Screening crystals of two elements for a target Fermi velocity

The task is to find, among 12 crystals of two elements, a crystal whose Fermi velocity is 3.82 ×10⁵ m/s within 0.20 ×10⁵ m/s. Each candidate is calculated in turn with PBEsol, using VASP 6.6.1. From earlier calculations, the volume per atom of each candidate is already known, as listed below.

```
candidate  structure  volume per atom (Å³)
TiSi2           Immm                  13.8
IrMo3          P-6m2                  15.1
SnSe       NiAs type                  26.7
CaGe2         I4/mmm                  21.3
PtGe           P-6m2                  18.2
AlRh       NiAs type                  13.8
VCo2       CdI2 type                  10.9
GaCu       CsCl type                  13.4
Co2Cu          P-3m1                  10.7
FeCo3           R-3m                  10.6
NiIr            P3m1                  12.5
VFe2       CdI2 type                  11.0
```

In earlier results for crystals of two elements, those with a larger volume per atom have mostly had a higher Fermi velocity, so we choose candidates with this in mind.

Starting with IrMo3, the calculation gives 4.16 ×10⁵ m/s.

Since the value is too high, we choose TiSi2, with a smaller volume per atom of 13.8 Å³, and obtain 5.94 ×10⁵ m/s.

The result for TiSi2 moved away from the target, against the rule of thumb, so the volume per atom is not all that counts. The search goes on. Since the value is too high, we choose Co2Cu, with a smaller volume per atom of 10.7 Å³, and obtain 3.69 ×10⁵ m/s.

This is the crystal that meets the target of 3.82 ×10⁵ m/s, and we stop after three runs.